# Share of Te replaced by S and the density of AlTe (rock salt): locating a target value

The task is to find the share of Te replaced by S at which AlTe (rock salt) has a density of 4.195 g/cm³. A deviation of 0.100 g/cm³ is allowed. Each run is a calculation with r2SCAN, done in VASP. The allowed settings are 0, 25, 50, 75 and 100 %. We cannot run a calculation at any other setting.

First, a run at 0 %. This gives 5.161 g/cm³. Since the first run sits at the end of the range and gives a value that is too high, only one direction is open. We try 25 %. This gives 4.677 g/cm³. A linear estimate from the last two runs gives about 50 %. The nearest available setting is 50 %. There we get 4.135 g/cm³. That is within the tolerance, and no further run is needed.